Which biaxial strain in the (110) plane gives ZnSnP2 (I-42d) a mean nearest-neighbour distance of 2.4204 Å? The tolerance is 0.0010 Å. Runs with PET-OMAD-S in UPET 0.3.1 settle this. The permitted settings are 0, +1, +2 and +3 %. Runs at other settings are not possible.

The search starts at +1 %. The value there is 2.4069 Å. The result up to now is too low. The relevant fact is that stretching a crystal usually moves its atoms apart. This points toward +2 %. At +2 % the value is 2.4138 Å. A straight line through the last two runs reaches the target at about +3.0 %. The nearest available setting is +3 %. It gives 2.4209 Å. This is close enough to the target. No further runs are needed.